### A search over strain along [0001] under uniaxial stress for a target volume per atom in K4SeS (R-3m)

This protocol describes a search for the strain along [0001] under uniaxial stress at which the volume per atom of K4SeS (R-3m) equals 35.01 Å³ within 0.02 Å³. All runs use PBEsol in VASP. In this protocol, the allowed settings are fixed to -1.6, -0.8, 0, +0.8 and +1.6 %. Intermediate settings cannot be run.

We start at -1.6 % and obtain 34.68 Å³.

Known from physics: stretching a crystal usually gives it more volume. With the current value too low, the search moves to -0.8 % and obtains 34.79 Å³.

A straight line through the two latest points gives about +0.80 %. We run the nearest available setting, +0.8 %, and get 35.01 Å³.

That is close enough to the target, and no further run is needed.